The task was to find, by calculation with PBE in SIESTA 5.4.2, the thickness of a film with (11-20) faces at which Ga3SbAs2 (P3m1) has an ionisation energy of 4.78 eV within 0.02 eV. Keep in mind that we can run it at 4.2, 6.3, 8.4 and 10.4 Å, and at no other setting.

I started at 10.4 Å, which gave 4.65 eV. The first run was at one end of the available settings, and its result came out too low. That leaves only the settings on one side, so the next run used 8.4 Å, which gives 4.69 eV.

That step went the right way but not far enough, so the next run was at 6.3 Å, further on. It gave 4.79 eV. That meets the target within the tolerance, so there was no need to go further. In all, the search used three runs.